KYF4 (R-3m): setting the mean nearest-neighbour distance by varying the thickness of a film with (11-20) faces

At which thickness of a film with (11-20) faces does the mean nearest-neighbour distance of KYF4 (R-3m) come to 2.230 Å, within 0.002 Å? This was determined from PBE calculations in Quantum ESPRESSO. Only a fixed set of settings can be used for the runs, namely 4, 6, 8.1 and 10.1 Å.

A first calculation was made at 6 Å, giving 2.244 Å. This is too high, and from one run the direction to go is not known, so a second run is made at 4 Å. It gives 2.231 Å. With this, the tolerance is satisfied and the search was stopped.